## Finding a target density of states near the Fermi level among films that contain cobalt

Which of 9 films that contain cobalt has a density of states near the Fermi level of 1.41 states/eV per atom, within 0.04 states/eV per atom? We calculate the density of states near the Fermi level for one candidate at a time with PBE in GPAW.

Earlier calculations provide the following values of the mean nearest-neighbour distance for the candidates.

```
candidate        crystal structure                    film  mean nearest-neighbour distance (Å)
Co2NiSi6(11-20)              P-3m1                   3.8 Å                                 2.30
MnCo2B3(100)                     –  8 Å, Mn at the surface                                 1.93
CaCo2Ge2(101)               I4/mmm                  11.1 Å                                 2.41
CoAuAs2(11-20)               P-3m1                   7.7 Å                                 2.40
CoNiSiGe(010)               Pmc2_1                  11.8 Å                                 2.29
Co2RhRu(110)                P4/mmm                   5.6 Å                                 2.53
CoRh(111)                        –  8 Å, Rh at the surface                                 2.49
FeCo2(0001)              CdI2 type                  18.5 Å                                 2.50
Fe2Co(110)                    Cmme                   5.8 Å                                 2.39
```

The choice follows a trend in earlier results for films that contain cobalt: where the mean nearest-neighbour distance is larger, the density of states near the Fermi level is mostly higher as well. The search begins with Fe2Co(110). Its density of states near the Fermi level comes out at 1.00 states/eV per atom. The result lies below the target. We move to a larger mean nearest-neighbour distance and take Co2RhRu(110) (2.53 Å), which yields 2.12 states/eV per atom. From a straight line through the two latest points, the target lies at a mean nearest-neighbour distance of about 2.44 Å. Among the rest, CaCo2Ge2(101) with 2.41 Å is closest. It returns 0.70 states/eV per atom. The last two results suggest, by a linear estimate, a mean nearest-neighbour distance of about 2.47 Å, so the next candidate is CoRh(111) (2.49 Å). Its result is 1.43 states/eV per atom. With this result, the crystal matches the target, and the search finishes.